We want the pressure that brings the minimum direct gap of BaCaTi2O6 (P4/mmm) to 2.57 eV, with a tolerance of 0.01 eV. To find it, we run calculations with r2SCAN in VASP 6.6.1 at several settings. For this exercise, a calculation can be done at 0, 4, 8 and 12 GPa, but not in between or beyond these values.

As a starting point we take 0 GPa, which gives 2.47 eV.
We began at one end of the range and got a value below the target. The search can only continue in one direction now. Trying 8 GPa gives 2.57 eV.
We are within the tolerance now, and the search stops.